### Finding a crystal with a given formation energy among crystals of space group P4/mmm

Below, 13 crystals of space group P4/mmm are examined one at a time until one has a formation energy within 0.10 eV/atom of -2.21 eV/atom. Each formation energy is calculated with r2SCAN in VASP 6.6.1. The table below gives the mean atomic mass of every candidate, which is known beforehand.

| candidate | mean atomic mass (u) |
|---|---|
| In4AuPd | 127.1 |
| BaHfSnPbO6 | 73.8 |
| Mg2ZnGeO4 | 31.3 |
| Ti2NbRu3 | 82.0 |
| Ba3ZrTi2O9 | 49.5 |
| Mn2TeSe | 79.1 |
| Sr2Zr3SnO9 | 47.4 |
| Cs2LuAuI6 | 139.9 |
| Sr2CaAsBr3 | 75.7 |
| SrZrTi2O6 | 37.1 |
| MnFe2CoPt2 | 102.6 |
| BaSr2PbO | 107.2 |
| Pd4SiGe | 87.7 |

Earlier results for crystals of space group P4/mmm show that those with a higher mean atomic mass mostly have a higher formation energy. This guides the choice of the next candidate.

The search begins with In4AuPd, and the result is -0.40 eV/atom. The result lies above the target, so the search moves to a lower mean atomic mass. BaHfSnPbO6, at 73.8 u, gives -2.67 eV/atom. A straight line through the two latest results meets the target at a mean atomic mass of about 84.6 u, so the next candidate is Ti2NbRu3, at 82.0 u. It yields -0.66 eV/atom. Drawing a straight line through the last two results, we expect the target near a mean atomic mass of 75.7 u. Sr2CaAsBr3, with 75.7 u, is the nearest remaining candidate and gives -2.15 eV/atom. This is the crystal we were looking for, and the search ends here.